### Search among films with (100) faces for a target minimum direct gap

The question addressed was which of 11 films with (100) faces would have a minimum direct gap of 0.904 eV with a tolerance of 0.070 eV. Calculations with PBE in Quantum ESPRESSO 7.5 were performed on one candidate at a time. The table below gives the mean nearest-neighbour distance of every candidate, as known from previous calculations.

| candidate | crystal structure | film | mean nearest-neighbour distance (Å) |
|---|---|---|---|
| SnO2(100) | Pbcn | 7.2 Å | 2.03 |
| InAlN2(100) | Pna2_1 | 14.4 Å | 1.93 |
| Pb4TeS3(100) | C2/m | 14.2 Å | 2.80 |
| TiWO5(100) | Pmn2_1 | 3.8 Å | 1.78 |
| ZnCdTe2(100) | Pmn2_1 | 9.0 Å | 2.68 |
| CdSiO3(100) | C2/m | 20.2 Å | 1.76 |
| Pb5Te2Se3(100) | C2/m | 19.4 Å | 3.02 |
| Cd4HgTe5(100) | Imm2 | 4.7 Å | 2.79 |
| TiSnO4(100) | I-4m2 | 3.9 Å | 1.91 |
| SnPb4SeS4(100) | I4mm | 6.4 Å | 2.67 |
| SnPb4Se5(100) | I4/mmm | 8.8 Å | 2.87 |

The choice of candidates was guided by earlier results for films with (100) faces, in which the minimum direct gap was mostly smaller where the mean nearest-neighbour distance was larger.

The first candidate was InAlN2(100), whose minimum direct gap came out as 1.111 eV. To lower the result, a candidate with a larger mean nearest-neighbour distance was selected, namely SnO2(100) (2.03 Å). It gave 1.347 eV. The value for SnO2(100) departed from the target rather than approaching it, indicating that factors other than the mean nearest-neighbour distance were involved. Being too high, the result led to the choice of SnPb4SeS4(100), a crystal with a larger mean nearest-neighbour distance of 2.67 Å, which yielded 0.958 eV. The crystal was therefore the one sought, and the search concluded.